# Finding the biaxial strain in the (111) plane at which LuNiSb (half-Heusler) attains a target volume per atom

This section determines the biaxial strain in the (111) plane at which LuNiSb (half-Heusler) has a volume per atom of 20.01 Å³, to within 0.05 Å³, using PBEsol calculations in VASP. I could run the calculations only at the following settings: 0, +1.2, +2.4 and +3.6 %.

The starting point was 0 %, where the value came out as 19.71 Å³. It is known that stretching a crystal usually gives it more volume. Because the current value was too low, this pointed to +2.4 % as the next setting, and the run there gave 20.33 Å³. A straight line through the last two runs reaches the target at about +1.2 %. The nearest available setting is +1.2 %, and it gave 20.02 Å³. This is within the tolerance, so the search ended there after three runs.